## Matching a target maximum zone-centre phonon frequency without LO shift in CrFeO3 (R-3) through the biaxial strain in the (0001) plane

Here the goal is a maximum zone-centre phonon frequency without LO shift of 674 cm⁻¹ for CrFeO3 (R-3), within 2 cm⁻¹, and the setting to vary is biaxial strain in the (0001) plane. All runs use PET-OMat-S in UPET 0.3.1. Settings other than -2, -1, 0, +1 and +2 % could not be run, so only those values are covered.

At 0 %, the first calculation comes out at 650 cm⁻¹. That is too low, and one run doesn't show which way to go, so the second run is at +1 %. It gives 639 cm⁻¹. The last two results, joined by a straight line, hit the target at roughly −2.2 %. So next is −2 %, giving 673 cm⁻¹. That matches 674 cm⁻¹ within tolerance, so the search is done.